**The effective electron mass of crystals that contain magnesium and the search for a target value**

Here, 12 crystals that contain magnesium are candidates. One of them should have an effective electron mass of 0.32 mₑ, within 0.02 mₑ. The candidates are calculated one by one with GLLB-SC, using GPAW 26.7.0. A separate method, PBE, was used earlier to relax the structures.

Earlier work provides minimum direct gap for each candidate, as listed in the following table.

| candidate | minimum direct gap (eV) |
|---|---|
| MgHgF4 (Cmmm) | 4.9 |
| MgZnCdS3 (P3m1) | 3.1 |
| MgZnO2 (R-3m) | 4.9 |
| MgZn5O6 (P3m1) | 2.6 |
| CaMg2Sb2 (P-3m1) | 2.5 |
| MgPb2SeS2 (Imm2) | 2.0 |
| Ba2MgF6 (P-3m1) | 11.0 |
| MgZnSe2 (P3m1) | 2.8 |
| MgZnCd2S4 (I-4) | 3.3 |
| MgS (rock salt) | 6.2 |
| Mg3Cd5Te8 (Amm2) | 2.2 |
| MgZnCd2Se4 (I-4) | 2.3 |

It has been found for crystals that contain magnesium that, where the minimum direct gap is larger, the effective electron mass is mostly larger as well. This guides the search.

1. A first calculation is made for MgZn5O6. It gives 0.28 mₑ.
2. The value is too low. The next candidate, MgZnCd2S4, has a larger minimum direct gap (3.3 eV). For it, 0.23 mₑ is obtained.
3. The result for MgZnCd2S4 does not follow the rule of thumb. It is further from the target. More than the minimum direct gap must matter. The search continues. With the result below the target, MgZnO2 follows, having a minimum direct gap of 4.9 eV, which is larger. Its result is 0.32 mₑ.

The target of 0.32 mₑ is met by this crystal. The search stops here.